At which pressure does the maximum atomic spin moment of GaNi2Ru (Heusler) come to 0.637 μB, give or take 0.004 μB? We answer this with PBEsol runs in VASP. Structures come from an earlier relaxation with PBE. The available settings are limited to 0, 4, 8 and 12 GPa, and the answer must be sought among these.

At 12 GPa the first run comes out at 0.594 μB.

Since the first run already used an extreme setting and its value was too low, the search can only move one way. 4 GPa is next and gives 0.637 μB.

Close enough to 0.637 μB, so we're done.